# Searching crystals that contain phosphorus for a wanted minimum direct gap

The question is which of 11 crystals that contain phosphorus has a minimum direct gap of 0.49 eV, within 0.08 eV. The minimum direct gap is calculated for one candidate at a time with PBE+D3 in CP2K. The formation energy of each candidate is known from earlier calculations and is listed below.

| candidate | formation energy (eV/atom) |
|---|---|
| Al6AsP5 (P3m1) | -0.6508 |
| Al5Sb4P (R3m) | -0.1951 |
| Li5PH2 (P4/mmm) | -0.4796 |
| Al4SbAsP2 (Pmm2) | -0.4564 |
| GaInBP3 (P3m1) | -0.0676 |
| Al2GaP2N (I-4m2) | -0.6359 |
| Al5B2As5P2 (R3m) | -0.2546 |
| Cu3BiP2Cl2 (Fmm2) | -0.1467 |
| Rb5PH2 (P4/mmm) | -0.1031 |
| AlIn2P3 (I-4m2) | -0.3787 |
| LiP2HO6 (R32) | -1.4667 |

For crystals that contain phosphorus, earlier results suggest that a higher formation energy mostly goes with a smaller minimum direct gap, and the choice of candidates follows this.

The calculation for Al5Sb4P, the first candidate, gives 0.26 eV. Below target. The next choice is Al5B2As5P2, with a lower formation energy of -0.2546 eV/atom, giving 0.46 eV. With this, the crystal that meets the target of 0.49 eV is found, and the search ends.